For Zr2SiC (Pmc2_1), I look for the share of Zr replaced by Hf that brings the formation energy to −0.426 eV/atom, with a tolerance of 0.005 eV/atom. Each run is an r2SCAN calculation in the unnamed code. I can only run the calculation at the following settings: 0, 25, 50, 75 and 100 %.

The first run, at 75 %, gives −0.446 eV/atom. Since the result lies below the target and one run says nothing about the direction, I add a run at 25 %, which gives −0.494 eV/atom. If I draw a straight line through the last two results, it meets the target near 96 %. I run the closest available setting, 100 %, and obtain −0.423 eV/atom. That is close enough to the target of −0.426 eV/atom, and I stop after three runs.